Target effective electron mass: a search among crystals of space group P2/m that contain bromine

Candidates: 10 crystals of space group P2/m that contain bromine. Wanted: an effective electron mass of 0.36 mₑ, tolerance 0.02 mₑ. The effective electron mass is computed candidate by candidate with PBE+D3(BJ) in VASP 6.6.1. Known minimum direct gaps from earlier calculations, listed by candidate:

| candidate | minimum direct gap (eV) |
|---|---|
| Mg2Br3Cl | 4.6 |
| Sc2PBrCl2 | 1.5 |
| InAgI2Br2 | 0.9 |
| Al2PBrCl2 | 1.9 |
| AgSbBr4 | 1.4 |
| CuBiI2Br2 | 0.4 |
| CaCdBr4 | 3.0 |
| Lu2PBrCl2 | 2.0 |
| LiInI2Br2 | 1.7 |
| MgZnBr4 | 3.4 |

The search relies on earlier results for crystals of space group P2/m that contain bromine. In these, the effective electron mass is mostly smaller where the minimum direct gap is larger.

First: Lu2PBrCl2. Result: 0.81 mₑ.

The value is too high, so the search moves to a larger minimum direct gap. CaCdBr4 has 3.0 eV, and its result is 0.37 mₑ.

This is the crystal that was looked for. The search ends here.